This page records a search for the biaxial strain in its plane at which the band gap of GaTe (single layer) comes to 1.71 eV, with a tolerance of 0.01 eV. All runs use r2SCAN+rVV10 in VASP. For the structures, we used geometries relaxed with r2SCAN. We can run calculations at -2, -1, 0, +1 and +2 % and at no other settings.

At +2 %, the first value obtained is 1.64 eV.

The first setting tried sits at the edge of the range, and the result was too low. Only settings on one side are left to try. +1 % comes next and yields 1.71 eV. This meets the target of 1.71 eV within the tolerance, so no further runs are needed.